Calculations with LDA+U, performed in Quantum ESPRESSO 7.5, are used to find the strain along [0001] under uniaxial stress at which ZnO (wurtzite) has a band gap of 1.153 eV, allowing a deviation of 0.006 eV. Calculations are available only at the settings -2, -1, 0, +1 and +2 %.

A first calculation at 0 % gives a value of 1.214 eV. The first result exceeds the target. To learn which way the value changes, a second run is made at −1 %, and it yields 1.241 eV. A straight line fitted to the previous two runs crosses the target at about +2.3 %. The next calculation uses the closest available setting, +2 %, and yields 1.152 eV. That result is within the tolerance, and the search is complete after three runs.

The complete sequence of runs is shown in the table that follows, from first to last.

```
strain (%)	band gap (eV)
0	1.214
-1	1.241
2	1.152
```